The task is to find, among 15 crystals that contain selenium, a crystal with a minimum direct gap of 2.656 eV, within 0.100 eV. Candidates are calculated one after another with HSE06 in VASP. The crystal structures had been relaxed with r2SCAN before these calculations.

The following table gives the known mean atomic mass of every candidate.

```
candidate            mean atomic mass (u)
CdSe (wurtzite)                      95.7
Cd4Se3S (P-43m)                      89.8
Ge5Se3S2 (C2/m)                      66.4
Ba4Y2ScAlSe10 (Cm)                   88.3
Li2MgSiSe3S (Cm)                     41.9
Ba4Y2ScGaSe10 (Cm)                   90.6
Cd3SeS2 (Cm)                         80.1
NbCu3Se2S2 (Cmm2)                    63.2
Cd2SeS (Pmmn)                        84.0
Sr2CdSe2F2 (P-4m2)                   69.1
ZnCu2GeSe2S2 (Fmm2)                  60.9
MgZn3SeS3 (R3m)                      49.4
MgZn2Se3 (P3m1)                      65.3
Cd4Hg2Te4SeS (C2)                   122.7
BeCu2SiSeS3 (Cm)                     42.4
```

Since earlier results for crystals that contain selenium show that a higher mean atomic mass mostly comes with a smaller minimum direct gap, the candidates are chosen with this in mind.

We begin with Cd3SeS2, which gives 1.853 eV.

The value is below the target, which points to a lower mean atomic mass. Accordingly, NbCu3Se2S2 (mean atomic mass 63.2 u) is calculated and gives 2.884 eV.

The last two results indicate, by a linear estimate, a mean atomic mass of roughly 66.9 u. Among those left, Ge5Se3S2 with 66.4 u is nearest, and its result is 0.163 eV.

Since the value lies below the target, MgZn2Se3 follows, with its lower mean atomic mass of 65.3 u. It yields 2.646 eV.

Since this is within the tolerance, this crystal is the one that was looked for.